The task was to find a crystal with a Young's modulus of 77.5 GPa, within 9.0 GPa, among 12 crystals of space group R3m. Calculations used PBEsol in the unnamed plane-wave code, one crystal after another. The mean nearest-neighbour distance of every candidate was already known from earlier calculations. Here they are.

| candidate | mean nearest-neighbour distance (Å) |
|---|---|
| BaTiO3 | 2.056 |
| Al2SbAs | 2.526 |
| Ga7Sb2As2P3 | 2.429 |
| Zn2Cd2SeS3 | 2.417 |
| CdPb3Te2Se2 | 3.024 |
| B5SbAsP3 | 1.994 |
| TiNbMoC2 | 2.117 |
| Zr2CoAuSn2 | 2.606 |
| AlIn3Sb3As | 2.637 |
| ZnAlPSe | 2.364 |
| ScZnInO4 | 2.025 |
| InAuTe2 | 2.746 |

We relied on a trend seen in crystals of space group R3m. Where the mean nearest-neighbour distance was larger, the Young's modulus was mostly lower. The next candidate was picked on that basis.

We started with AlIn3Sb3As. It gave 57.9 GPa. Below the target. A crystal with a smaller mean nearest-neighbour distance was needed. We took Al2SbAs (2.526 Å), which gave 83.7 GPa. That was within the tolerance, so this crystal was the one sought. No more crystals were tried.